Among 12 crystals that contain magnesium, I look for a bulk modulus of 103.7 GPa within 5.0 GPa. Each candidate is calculated in turn with PBEsol in VASP.

From earlier calculations, I have the following values of formation energy for the candidates.

<table>
<tr><th>candidate</th><th>formation energy (eV/atom)</th></tr>
<tr><td>MgSnSeS (R3m)</td><td>-0.847</td></tr>
<tr><td>MgCuP (P4/nmm)</td><td>-0.453</td></tr>
<tr><td>MgZn4O5 (I-4m2)</td><td>-1.725</td></tr>
<tr><td>Mg4Se3S (P3m1)</td><td>-1.264</td></tr>
<tr><td>Mg2TiGeO6 (R3)</td><td>-2.648</td></tr>
<tr><td>CaMg2BiAs (P3m1)</td><td>-0.724</td></tr>
<tr><td>MgZnAl4O8 (F-43m)</td><td>-2.918</td></tr>
<tr><td>SrMgO4 (P2_1/c)</td><td>-1.856</td></tr>
<tr><td>Mg10CdPb (P-62m)</td><td>-0.041</td></tr>
<tr><td>LiMg2Pt (Heusler)</td><td>-0.599</td></tr>
<tr><td>MgCd5 (P-62m)</td><td>-0.046</td></tr>
<tr><td>MgBeHg2Te4 (P3m1)</td><td>-0.284</td></tr>
</table>

Earlier results for crystals that contain magnesium show that those with a higher formation energy mostly have a lower bulk modulus. I use this trend to guide the choice of the next candidate. I begin with MgSnSeS and find a bulk modulus of 63.3 GPa. The result falls short of the target. I therefore choose SrMgO4, whose formation energy is lower at -1.856 eV/atom, and obtain 105.4 GPa. I therefore take this crystal as the one I was looking for, since its result meets the target within the tolerance. In total I made two runs.